The question is at which biaxial strain in the (001) plane the volume per atom of InAu2 (Amm2) comes to 19.706 Å³, within 0.009 Å³. It is settled by PET-MAD-S 1.6 calculations run in UPET 0.3.1. Calculations are available at -3, -1.5, 0, +1.5 and +3 % and at no other settings.

Starting at 0 %: 19.728 Å³. Next run: -1.5 %, chosen because the value is too high and stretching a crystal usually gives it more volume. It gives 19.681 Å³. Search ends without a match. 19.706 Å³ lies between the results of the neighbours -1.5 % and 0 %, yet both miss the tolerance. 0 % comes closest at 19.728 Å³, and linear interpolation puts the target near -0.7 %.